Here the biaxial strain in the (001) plane is varied until the in-plane stress of Si5Ge2C3 (I-4m2) comes to -3.375 GPa, allowing 0.600 GPa either way. Each run is an r2SCAN calculation in VASP 6.6.1. Runs can be set up at -3, -1.5, +1.5 and +3 %, but not at any setting other than these.

At -3 % the result is -5.700 GPa.

So far the result is too low, and because more stretching needs more tensile stress, the search moves to -1.5 %. That run gives -3.292 GPa. That counts as a match for the target, and the search is finished after two runs.